Among 12 crystals that contain tin, one with an elastic constant C11 of 123.21 GPa within 2.00 GPa is sought. Candidates are calculated one after another using LDA in SIESTA.

The table below lists the mean nearest-neighbour distance of each candidate, taken from earlier calculations.

```
candidate	structure	mean nearest-neighbour distance (Å)
MgSnSeS	R3m	2.7333
Ge2Sn3C	I-4m2	2.4503
ZnSnAs2	I-42d	2.4745
WSnSe4	P-6m2	2.6454
MgNi2Sn	Heusler	2.6134
Si6SnPb	R3m	2.4349
Si5Sn3	P-43m	2.4585
SnPb2TeSe2	I4/mmm	3.0253
SnSiO4	F-43m	1.6616
SiSn	P6_3mc	2.5808
Sn2SbCl	P-6m2	3.0613
Cd2Sn2Se3S	R3m	2.8181
```

Earlier results for crystals that contain tin show that those with a larger mean nearest-neighbour distance mostly have a lower elastic constant C11. This trend guides the choice of candidates. Calculated first, SnPb2TeSe2 has an elastic constant C11 of 94.06 GPa. A result below the target calls for a crystal with a smaller mean nearest-neighbour distance. The next candidate, WSnSe4 (2.6454 Å), gives 122.46 GPa. This crystal is therefore the one sought, and the search ends.